Adjusting the biaxial strain in the (001) plane to bring TiNbN2 (P4/mmm) to a target volume per atom

The task is to find the biaxial strain in the (001) plane for which the volume per atom of TiNbN2 (P4/mmm) equals 10.09 Å³, allowing 0.03 Å³. Runs are done with PBEsol in Quantum ESPRESSO. The available settings are -1.6, -0.8, 0, +0.8 and +1.6 %. No runs are possible between or beyond them.

Starting at -1.6 % gives 9.71 Å³. The result is too low, and stretching a crystal usually gives it more volume. Moved to 0 % accordingly, which gives 9.95 Å³.

The last two runs, joined by a straight line, meet the target at roughly +0.93 %. Using +0.8 %, the nearest available, gives 10.08 Å³. This is close enough to 10.09 Å³, so the search ends here, after three runs.